Using LAMMPS and Tersoff, a series of runs was performed on Ge (diamond) to locate the biaxial strain in the (111) plane at which its density equals 5.47 g/cm³ within 0.01 g/cm³. The setting may take the values -1.6, -0.8, 0, +0.8 and +1.6 % and no others.

A first calculation at 0 % gives a value of 5.33 g/cm³.

The result up to this point is too low. Given that stretching a crystal usually lowers its density, the setting −0.8 % is taken next, and it gives 5.40 g/cm³.

A straight line through the last two runs reaches the target at about −1.60 %. The nearest available setting, −1.6 %, gives 5.47 g/cm³.

The result is within the tolerance, so no further runs are needed. The search required three runs in total.

The table below lists each run described above, in the sequence in which it was performed.

| strain (%) | density (g/cm³) |
|---|---|
| 0 | 5.33 |
| −0.8 | 5.40 |
| −1.6 | 5.47 |